To find which of 9 crystals that contain cobalt reaches a Debye temperature of 427.4 K within 5.0 K, candidates are calculated in turn with PET-OMat-S in UPET 0.3.1.

The mean atomic mass of each candidate is known beforehand and appears in the table below.

```
candidate	mean atomic mass (u)
MnCoNi2 (P3m1)	58
NbCo2Ag (Pm-3m)	80
Al3Co4Ge (Pmmm)	49
FeCo2Ni (P4mm)	58
Fe3CoNi5Pt3 (Pmm2)	92
Co3Rh (Cu3Au type)	70
GdCo3Ni2 (P6/mmm)	75
CoNiB2 (Pmn2_1)	35
CoNi2RuSi8 (P2/m)	42
```

In earlier results for crystals that contain cobalt, candidates with a higher mean atomic mass have mostly had a lower Debye temperature. This is used here to narrow the choice.

1. Starting with CoNiB2, we obtain 681.7 K.
2. Since the last result is too high, NbCo2Ag is chosen next for its higher mean atomic mass of 80 u. The calculation gives 319.6 K.
3. A straight line through the last two results puts the target at a mean atomic mass of about 67 u. Of the crystals left, Co3Rh comes nearest (70 u), and it gives 428.9 K.

This crystal is therefore the one that was looked for, and the search ends here.